The question was which of 12 crystals of three elements has a Young's modulus of 179.1 GPa, within 6.0 GPa. I calculated the Young's modulus one candidate at a time with SevenNet-l3i5 in SevenNet.

Earlier calculations already give the mean nearest-neighbour distance of every candidate, listed below.

```
candidate                  mean nearest-neighbour distance (Å)
MgZn7Te8 (Pm)                                           2.6888
Sr2Fe2O5 (P4/mmm)                                       2.0883
NbV3O8 (Cmmm)                                           1.9563
CrAlFe2 (Heusler)                                       2.4552
Ru2SiGe (P2_1)                                          2.4186
ThSeO (P4/nmm)                                          2.6532
PbBiO3 (cubic perovskite)                               2.3655
Cu3AuSn4 (P-3m1)                                        2.6500
YSc2N3 (I4/mmm)                                         2.2376
TiAlN2 (P-4m2)                                          1.9362
CdCuO2 (R3m)                                            2.0490
TaNbP2 (Pmma)                                           2.5153
```

Earlier results for crystals of three elements show that those with a larger mean nearest-neighbour distance mostly have a lower Young's modulus, so I used that to guide the choice.

Starting with ThSeO, I got a Young's modulus of 124.4 GPa. Since the result was too low, I moved to a crystal with a smaller mean nearest-neighbour distance, CrAlFe2 (2.4552 Å), and got 161.3 GPa. Going by a straight line through the last two results, a mean nearest-neighbour distance of about 2.3597 Å should hit the target. That made PbBiO3, with 2.3655 Å, the next choice, and it gave 113.5 GPa. Contrary to the rule of thumb, PbBiO3 ended up further from the target, so other things besides the mean nearest-neighbour distance matter too. With the result too low, Sr2Fe2O5 came next because of its smaller mean nearest-neighbour distance (2.0883 Å). It gave 142.6 GPa. That is too low, so the next candidate needed a smaller mean nearest-neighbour distance: NbV3O8, with 1.9563 Å. It gave 176.8 GPa. This one fits, and the search ended after five runs.